The biaxial strain in the (0001) plane at which the density of GeBi2Sb2Te7 (P-3m1) reaches 7.34 g/cm³, within 0.01 g/cm³, is sought. It is determined by calculations with LDA in CP2K. The available settings are restricted to -3.6, -2.4, -1.2 and 0 %.

At 0 %, a value of 7.26 g/cm³ is obtained. The current value being too low, the next setting is taken on the side indicated by the fact that stretching a crystal usually lowers its density. At -2.4 %, 7.43 g/cm³ is found. On a straight line through the last two results the target lies near -1.1 %. This is approximated by -1.2 %, which gives 7.34 g/cm³. With this result inside the tolerance, the search is complete after three runs.

In the table below, each run is given in the order in which it was performed.

| strain (%) | density (g/cm³) |
|---|---|
| 0 | 7.26 |
| -2.4 | 7.43 |
| -1.2 | 7.34 |